Our task is to find the pressure at which TlAuAsCl (P3m1) has a lattice parameter a of 4.2587 Å, within 0.0030 Å. We shall do this by running rev-vdW-DF2 calculations in VASP 6.6.1. We are limited to a fixed set of settings here, namely 0, 1, 2, 3 and 4 GPa, so no other values can be chosen.

Starting at 0 GPa, we obtain 4.2839 Å. With the value currently too high, we can use the fact that pressure usually shortens the lattice parameters. This points us to 1 GPa, which gives 4.2690 Å.

If we draw a straight line through the last two results, it meets the target at roughly 1.7 GPa. We therefore run at 2 GPa, the closest available setting, and get 4.2570 Å. That falls within the tolerance, and the search is complete.